**Selection of a crystal by density from crystals of three elements**

Among 12 crystals of three elements, the search looks for a density of 4.12 g/cm³, allowing 0.10 g/cm³. Each candidate is calculated separately with r2SCAN in the unnamed plane-wave code.

Candidates, with their mean atomic mass as already known:

| candidate | structure | mean atomic mass (u) |
|---|---|---|
| CsPbBr3 | cubic perovskite | 116.0 |
| Ga4As3N | I-42m | 64.7 |
| MgCdSe2 | R-3m | 73.7 |
| LiAlH4 | I4_1/a | 6.3 |
| ZnGeP2 | I-42d | 50.0 |
| Ga3AlAs4 | Cm | 67.0 |
| BaTiO3 | Amm2 | 46.6 |
| Zn4Se3S | P-43m | 66.3 |
| LaH3O3 | P6_3/m | 27.1 |
| Mg3H4O5 | P-3m1 | 13.1 |
| CsCaF3 | cubic perovskite | 46.0 |
| Si3C3N8 | Pm | 16.6 |

The choice of the next candidate follows a trend from earlier results for crystals of three elements: where the mean atomic mass is higher, the density is mostly higher as well. The search starts with CsPbBr3, which gives 4.60 g/cm³. The value is too high. The candidate MgCdSe2 has a lower mean atomic mass, 73.7 u, and its result is 5.61 g/cm³. The result for MgCdSe2 runs against the expected trend. The mean atomic mass does not fully determine the outcome. Further candidates follow. Since the value is above the target, the search moves to a lower mean atomic mass. CsCaF3, at 46.0 u, yields 4.13 g/cm³. This matches 4.12 g/cm³ within the tolerance. The search ends here.